The question here is which of 12 crystals that contain magnesium has an effective hole mass of 0.23 mₑ, to within 0.05 mₑ. I calculated the effective hole mass of the candidates one after another with WC, using GPAW 26.7.0.

Earlier calculations provide the band gap for each of the candidates. These values are collected in the table below.

```
candidate      structure  band gap (eV)
Mg4PI5             P-62m            1.3
BaMg2P2            P-3m1            1.1
MgAl2S4           spinel            2.4
Mg2HgTe2Se         I-4m2            0.8
Mg2C        antifluorite            0.7
Mg3P2              P-3m1            1.1
MgCl2             rutile            4.6
Ca2MgTe3           P-3m1            1.5
MgHgTeSe            P3m1            0.3
Mg4PCl5            P-62m            2.7
MgZnCdS3            P3m1            1.6
MgCd2Te3            P3m1            1.0
```

Among crystals that contain magnesium, a larger band gap has in earlier calculations mostly gone together with a larger effective hole mass, and I relied on this to choose the next candidate.

The search opened with BaMg2P2, which yielded 0.32 mₑ.

With the result too high, I selected MgCd2Te3, which has a smaller band gap of 1.0 eV. It yielded 0.22 mₑ.

The crystal thus meets the criterion, and the search was complete after two runs.